Screening films that contain nickel for a target maximum atomic spin moment

Among 10 films that contain nickel, a crystal with a maximum atomic spin moment of 2.88 μB, within 0.04 μB, is sought. Each candidate is calculated in turn with PW91 using FLEUR. All structures were relaxed with PBE before these calculations.

The table lists the density of states near the Fermi level of the candidates, as obtained in earlier calculations.

| candidate | crystal structure | film | DOS within 0.2 eV of the Fermi level (states/eV per atom) |
|---|---|---|---|
| MnInNi2(110) | Heusler | 6.4 Å | 0.74 |
| FeNi(110) | – | 9 Å, Fe at the surface | 0.85 |
| Al2Fe3Ni5(110) | – | 9 Å, Al at the surface | 0.79 |
| Mn2Fe3Ni5(110) | – | 9 Å, Mn at the surface | 0.81 |
| NiPt(101) | P4/mmm | 17.4 Å | 1.53 |
| Fe3Ni3Pt2(111) | – | 9 Å, Ni at the surface | 1.00 |
| Mn2Fe4Ni3(10-10) | – | 10 Å, Mn at the surface | 1.10 |
| Fe2Ni(001) | I4/mmm | 5.5 Å | 1.02 |
| MnNi(110) | P4/mmm | 6.2 Å | 0.71 |
| Fe4Ni3Ru2(10-10) | – | 10 Å, Ru at the surface | 1.26 |

The choice of candidates follows a trend seen in earlier results for films that contain nickel, where a higher density of states near the Fermi level mostly goes with a smaller maximum atomic spin moment.

The calculation for NiPt(101), chosen first, gives a maximum atomic spin moment of 0.82 μB. This is below the target, so the next candidate has a lower density of states near the Fermi level: FeNi(110), with a density of states near the Fermi level of 0.85 states/eV per atom. It gives 2.94 μB. The result is too high. The next candidate, Fe3Ni3Pt2(111), has a higher density of states near the Fermi level (1.00 states/eV per atom) and gives 2.88 μB. This crystal therefore meets the criterion, and the search stops after three runs.